The pressure required for the band gap of YNbO4 (P-4m2) to reach 2.76 eV, within a tolerance of 0.01 eV, is located by a series of G0W0@PBE runs in ABINIT 10.8.3. The geometries used here were obtained from an earlier relaxation with PBEsol. Runs could be performed at 0, 4, 8 and 12 GPa only.

At 0 GPa, a value of 2.78 eV is obtained. The value from the first run at an extreme setting was found to be too high, which left settings on one side only. 4 GPa was taken next and gave 2.76 eV. With this value, the target of 2.76 eV is reached within the tolerance after two runs, and the search was stopped.